Search among films that contain titanium by density of states near the Fermi level

Calculations with PBEsol in VASP, done for one candidate at a time, are used to find which of 12 films that contain titanium has a density of states near the Fermi level of 1.04 states/eV per atom, within 0.06 states/eV per atom.

Earlier calculations give the following values of mean nearest-neighbour distance for the candidates.

```
candidate	crystal structure	film	mean nearest-neighbour distance (Å)
TiSi(100)	Cmmm	10.9 Å	2.61
Ti2Si3Ge(110)	C222_1	6.0 Å	2.50
TiVSi2(010)	Cmmm	8.4 Å	2.51
Ti4CN3(110)	P4/mmm	4.2 Å	2.04
TiNbO4(010)	Cmmm	6.8 Å	1.91
TiN(001)	rock salt	12.6 Å	2.06
Ti3In(0001)	P6_3/mmc	7.1 Å	2.85
TiSiGe(001)	C2/c	6.5 Å	2.57
Ti3Au4Hg2(001)	–	13 Å, Hg at the surface	2.81
Ti3Pb(0001)	P6_3/mmc	7.1 Å	2.85
TiNi2SiGe2(110)	–	8 Å, Ti at the surface	2.33
TiMo2(001)	Fmmm	13.1 Å	2.63
```

Guiding the choice is a trend seen in earlier results for films that contain titanium: a larger mean nearest-neighbour distance mostly goes with a higher density of states near the Fermi level.

Starting with TiNi2SiGe2(110), the calculation gives 0.56 states/eV per atom. Too low. Moving to a larger mean nearest-neighbour distance, the next choice is TiSi(100) (2.61 Å), which yields 0.63 states/eV per atom. Since the result is too low, the next candidate has a larger mean nearest-neighbour distance. Ti3Pb(0001), with 2.85 Å, gives 2.00 states/eV per atom. The last two results, joined by a straight line, point to a mean nearest-neighbour distance of about 2.68 Å. Taking TiMo2(001) (2.63 Å), the closest remaining, gives 1.04 states/eV per atom. The target of 1.04 states/eV per atom is met within the tolerance by this crystal, and no further candidates are needed.